The aim is to find the pressure at which the lattice parameter a of NbAlRu2 (Heusler) reaches 6.0880 Å, within 0.0020 Å. Calculations with PBEsol in Quantum ESPRESSO answer this. The set of possible settings was limited to 0, 1.5, 3 and 4.5 GPa.

At 1.5 GPa, the calculation yields 6.1106 Å. The result so far is too high. It is known that pressure usually shortens the lattice parameters. The next run therefore uses 3 GPa. It gives 6.0989 Å. A straight line through the last two runs reaches the target at about 4.4 GPa. The nearest available setting is 4.5 GPa. It gives 6.0874 Å. The tolerance is met, and the search stops after three runs.

All runs are collected in the following table. They appear in the order in which they were carried out.

```
pressure (GPa)   a (Å)
1.5             6.1106
3               6.0989
4.5             6.0874
```